Using LDA in CP2K, we calculate the band gap of 10 crystals of three elements one at a time until we find one at 1.127 eV, within 0.100 eV. We did not relax the structures with the same method. They had been relaxed with r2SCAN before these calculations. Below is the mean atomic mass of each candidate, which is available before any of the new calculations.

```
candidate          mean atomic mass (u)
AlGaO3 (R3c)                      28.94
CaCo2O4 (Pmmn)                    31.71
Cu2SnTe3 (Imm2)                  104.77
GaCu2Ag (P4/mmm)                  76.17
YSc3O6 (Pmn2_1)                   31.98
Al4Sb3P (R3m)                     63.02
Cd2SnO4 (Pbam)                    58.22
MgZn2O3 (P3m1)                    33.84
Al2Ni5Cu (I4/mmm)                 51.37
AlB2N3 (Cc)                       15.10
```

For crystals of three elements, previous results suggest that the mean atomic mass and the band gap tend to move in opposite directions: a higher mean atomic mass mostly means a smaller band gap. The search makes use of this.

We started with Cu2SnTe3, which gives 0.000 eV. The target lies higher, so we went to a crystal with a lower mean atomic mass: GaCu2Ag, at 76.17 u, which gives 0.000 eV. That is too low, so the next candidate should have a lower mean atomic mass. We chose Cd2SnO4, whose mean atomic mass is 58.22 u, and it gives 0.324 eV. This falls short of the target. A candidate with a lower mean atomic mass is needed, and MgZn2O3, with a mean atomic mass of 33.84 u, gives 1.149 eV. The result lies close enough to 1.127 eV, which makes this crystal the one we wanted. The search ended after four runs.